Here the search is over 12 indium-doped crystals for a change in volume per atom of 1.825 %, allowing 0.100 %. The calculations are done one at a time with PBEsol in VASP.

Here is the distance to the site's neighbours for each candidate, taken from earlier calculations:

| candidate | crystal structure | defect | mean distance to neighbours (Å) |
|---|---|---|---|
| AlSb | zinc blende | In-doped, cell of 32 atoms | 2.796 |
| TiSiO4 | F-43m | In-doped, cell of 24 atoms | 1.979 |
| MgZn5Se3S3 | P3m1 | In-doped, cell of 36 atoms | 2.668 |
| GaAlN2 | Cm | In-doped, cell of 36 atoms | 2.107 |
| Al4B3As6N | Cm | In-doped, cell of 42 atoms | 2.579 |
| Zn3Al2S6 | R3 | In-doped, cell of 33 atoms | 2.612 |
| Cu2Ag | P-3m1 | In-doped, cell of 27 atoms | 2.725 |
| Mg3ZnSe4 | Cmmm | In-doped, cell of 32 atoms | 2.763 |
| GeSn2Te2Se | P3m1 | In-doped, cell of 24 atoms | 3.127 |
| Hf3N4 | Fd-3m | In-doped, cell of 28 atoms | 2.146 |
| ZrAl3 | I4/mmm | In-doped, cell of 32 atoms | 2.971 |
| Al2CdSe4 | I4_1/amd | In-doped, cell of 28 atoms | 2.625 |

Earlier results for indium-doped crystals suggest that a larger distance to the site's neighbours usually goes with a smaller change in volume per atom, and we use that to guide the choice.

For the first calculation I took In-doped Al2CdSe4. The result is 0.989 %. This is too low. Going to a smaller distance to the site's neighbours leads to In-doped Al4B3As6N, at 2.579 Å, which gives 3.569 %. The value is above the target. A crystal with a larger distance to the site's neighbours is needed, so I took In-doped Zn3Al2S6 (distance to the site's neighbours of 2.612 Å), and it gives 3.059 %. At this point there is nothing left to try. The rule we used, together with the values already in hand, puts the distance to the site's neighbours of the wanted crystal between 2.612 Å and 2.625 Å, with 1.825 % as the aim. None of the untried candidates has a value in that range. For reference, In-doped Al2CdSe4 came closest at 0.989 %.